# Screening crystals that contain tantalum for a target maximum zone-centre phonon frequency without LO shift

The question is which of 16 crystals that contain tantalum has a maximum zone-centre phonon frequency without LO shift of 633.73 cm⁻¹, within 20.00 cm⁻¹. We calculate the maximum zone-centre phonon frequency without LO shift with PET-MAD-S 1.6 in UPET 0.3.1, one candidate at a time. Earlier calculations already give the mean nearest-neighbour distance for every candidate. These values are collected here.

\begin{tabular}{lrr}
\hline
candidate & structure & mean nearest-neighbour distance (Å) \\
\hline
TaNbC2 & Imm2 & 2.27 \\
TaWMoSi6 & Fmm2 & 2.60 \\
Ba2TaInO6 & P4/mmm & 2.18 \\
Zr2TaNbSi4 & Pmmm & 2.62 \\
TiTaS2 & Imm2 & 2.49 \\
TaNbMo3 & Cm & 2.75 \\
Ta2W3CN4 & Cm & 2.19 \\
TaNb6P7 & P-6m2 & 2.54 \\
TaSiSnC & Pmm2 & 2.14 \\
TiTa5Al2C4 & P3m1 & 2.28 \\
HfTa3C4 & Pmmm & 2.24 \\
TiTaAlRu & P4mm & 2.69 \\
TiTaCN & Cm & 2.15 \\
Ta2SiC & Pmm2 & 2.35 \\
HfTa3C2 & C2/m & 2.20 \\
TaNb3Ru4 & Cmmm & 2.66 \\
\hline
\end{tabular}

We let earlier results guide the search. For crystals that contain tantalum, those with a larger mean nearest-neighbour distance have mostly shown a lower maximum zone-centre phonon frequency without LO shift. Our first calculation was for TaNbMo3. Its maximum zone-centre phonon frequency without LO shift is 226.51 cm⁻¹. The result is below the target, which points to a crystal with a smaller mean nearest-neighbour distance. Next is TaNbC2 (2.27 Å), giving 585.15 cm⁻¹. A straight line through the last two results puts the target at a mean nearest-neighbour distance of about 2.20 Å. Of the remaining candidates, HfTa3C2 (2.20 Å) comes nearest, and it gives 663.76 cm⁻¹. The last two results define a straight line that reaches the target at a mean nearest-neighbour distance of about 2.23 Å. Among those left, HfTa3C4 is closest (2.24 Å), and its result is 638.52 cm⁻¹. With this value inside the tolerance, the search is complete and this crystal is the answer.